Finding the biaxial strain in the (010) plane that gives Na2CaSnO4 (C2/m) a chosen density

The question here is at which biaxial strain in the (010) plane the density of Na2CaSnO4 (C2/m) reaches 4.61 g/cm³, within 0.01 g/cm³. We answer it with LDA calculations in CP2K. The available settings are limited to -1.6, -0.8, 0, +0.8 and +1.6 %.

Starting at -1.6 %, the result is 4.68 g/cm³. Our current value is too high, and stretching a crystal usually lowers its density. The search therefore moves to -0.8 %, which gives 4.62 g/cm³. This lies within the tolerance around the target of 4.61 g/cm³, and the search stops after two runs.